The question was at which share of Cl replaced by Br the transverse speed of sound of CsCl (CsCl type) came to 1.479 km/s, within 0.010 km/s. This was answered by PET-OMAD-S calculations in UPET. Settings available for the runs: 0, 33.3, 66.7 and 100 %. Nothing in between could be run.

Started at 66.7 %. Result: 1.422 km/s.

Too low. With only one point the direction was not known, so a second run followed at 100 %, giving 1.398 km/s.

Since the last step had gone the wrong way, a run on the other side, at 0 %, was made next. It gave 1.589 km/s.

With the target between the values found at 0 % and 66.7 %, the next setting chosen was 33.3 %. It gave 1.480 km/s.

The result lay within the tolerance, so the search stopped there.

Interpolating between runs, exactly 1.479 km/s would have been reached at about 33.9 %.